The aim is to find which of 15 crystals that contain yttrium has a density of 6.34 g/cm³ to within 0.10 g/cm³. Candidates are taken one at a time and calculated with r2SCAN in VASP.

For every candidate we already know the mean atomic mass, as listed below.

```
candidate       structure  mean atomic mass (u)
Ba4Y2ScInSe10          Cm                 93.15
Y2Sc2InN5             R3m                 45.26
YAgSe2         P2_12_12_1                 88.68
Cs2YAuI6           P4/mmm                131.31
Y3AlN4                 Cm                 43.72
YAlBN3               P3m1                 28.12
YAlInN3              P3m1                 45.45
YAgS2                R-3m                 65.22
YZn2             P6_3/mmc                 73.22
LaYRu6B4           P6/mmm                 73.12
Y3Sc2GaN6            P3m1                 42.53
KYO2                 R-3m                 40.00
YCO                  C2/m                 38.97
LaYTaNbO8              C2                 52.47
YSc2InN4             P4mm                 43.71
```

To choose among the candidates, we relied on a trend seen in earlier results for crystals that contain yttrium: a higher mean atomic mass mostly comes with a higher density. The first candidate is LaYRu6B4, and its density comes out as 9.09 g/cm³. Since the value is too high, the next choice is YAlBN3, with a lower mean atomic mass of 28.12 u. Its result is 4.15 g/cm³. The next candidate is chosen with a straight line through the last two results, which meets the target at a mean atomic mass of about 48.07 u. This is closest to YAlInN3 (45.45 u), which gives 6.37 g/cm³. This crystal is the one the search was after. Finding it took three runs in total.